# Tuning the minimum direct gap of NaF (rock salt) by pressure

Target: a minimum direct gap of 9.49 eV for NaF (rock salt), within 0.04 eV. Calculations with HSE06 in VASP search over pressure. Structural relaxation used a different method, r2SCAN. Runs can be made at 0, 3, 6 and 9 GPa and at no other settings.

A first calculation at 0 GPa yields 8.68 eV. The first run sat at the edge of the settings and fell short. Only one side is left to try. 3 GPa comes next and yields 9.01 eV. The last two runs, joined by a straight line, point to about 7.4 GPa. 6 GPa is the closest available and gives 9.27 eV. A linear estimate from the last two runs puts the target near 8.5 GPa. The closest setting, 9 GPa, yields 9.48 eV. That meets the target of 9.49 eV within tolerance. The search stops here, after four runs.